Sought: the thickness of a film with (111) faces that brings the surface energy of W (bcc) to 3.71 J/m², within 0.01 J/m². Each run uses PBE in Quantum ESPRESSO. The choice is limited to 4.6, 5.5, 6.4 and 7.4 Å, since calculations are possible at these settings and at no others.

At 4.6 Å, the first calculation gives 3.52 J/m². The opening run, at the extreme setting, gave a value below the target. That leaves settings on a single side, and 6.4 Å came next, with a result of 3.69 J/m². The step helped but fell short. Further on, at 7.4 Å, the result is 3.72 J/m². At 7.4 Å, the value of 3.72 J/m² meets the target of 3.71 J/m², after three runs in all.